A search through crystals that contain aluminium for a wanted effective hole mass

To find the crystal among 10 crystals that contain aluminium whose effective hole mass is 0.75 mₑ, within 0.01 mₑ, the candidates were calculated one by one with CP2K 2026.2 at the LDA level. Before these calculations, the structures of the crystals had been relaxed with a different method, PBEsol. Earlier calculations provide the band gap of all the candidates, and these values are collected in the following table.

```
candidate   structure  band gap (eV)
Sc3AlInN5        Imm2           0.72
Al5InAs3P3         Cm           1.25
Al6As5P            Cm           1.51
Al5GaN6          P3m1           3.52
Al3InAs4           Pm           1.05
Al3As2P          Imm2           1.46
AlGa3In2N6       P31m           1.27
YAl4N5           I4/m           2.35
Al3InP4            Pm           1.47
AlGa5As6           Cm           0.36
```

Among crystals that contain aluminium, previous results suggest that when the band gap is larger, the effective hole mass is mostly larger too, so this relation was used to select candidates.

The search begins with Sc3AlInN5, for which the calculation gives 0.48 mₑ.

Since the result is too low, I chose a crystal with a larger band gap next, namely YAl4N5 (2.35 eV), and it gives 0.47 mₑ.

Contrary to the rule of thumb, the result for YAl4N5 went away from the target, showing that the band gap is not all that counts, and so the search carries on. Since the result is too low, I chose a crystal with a larger band gap next, namely Al5GaN6 (3.52 eV), and it gives 0.75 mₑ.

This is close enough to the target of 0.75 mₑ, so this crystal is the one that was sought, found after three runs.